### Selection from crystals of space group R32 that contain oxygen by volume per atom

The search covers 15 crystals of space group R32 that contain oxygen, with a target volume per atom of 15.147 Å³ and a tolerance of 0.200 Å³. The volume per atom of one candidate at a time is calculated with PBE in SIESTA.

Known values of mean atomic mass for all candidates are given below.

```
candidate    mean atomic mass (u)
BaLaSn2O6                   60.97
MgHfO3                      50.16
Ta2CuAgO6                   62.93
CaLaSn2O6                   51.24
YInO3                       50.34
SrHfAl2O6                   41.61
Ba2Au3Bi3O8                101.28
Ta2CuHgO6                   72.20
LaScAl2O6                   33.38
LaAl2BiO6                   49.78
HfHgO3                      85.42
HfZnO3                      58.37
LaSn2PbO6                   67.95
YAlO3                       32.78
SrLaSn2O6                   55.99
```

As a guide, earlier data on crystals of space group R32 that contain oxygen show that the volume per atom is mostly larger for those whose mean atomic mass is higher. The first candidate is MgHfO3, with a calculated volume per atom of 11.860 Å³. This is below the target, so the next candidate has a higher mean atomic mass: HfHgO3, with a mean atomic mass of 85.42 u. It gives 15.336 Å³. This lies inside the tolerance, which identifies this crystal as the one sought.